Question: at which biaxial strain in the (110) plane does the band gap of BN (zinc blende) reach 3.91 eV, within 0.02 eV? Answered with PBEsol calculations in VASP 6.6.1. The available settings are -3, -2, -1 and 0 %, and no runs can be made at other values.

First run at 0 %: 4.28 eV.

The first run used a setting at one end of the available range, and its value came out too high. Only settings on one side remain, so the next run uses -2 %. It gives 4.05 eV.

The last two points put the target near -3.2 % on a straight line. Run at -3 %, the nearest available, gives 3.90 eV.

That is near enough to 3.91 eV, so the search ends after three runs.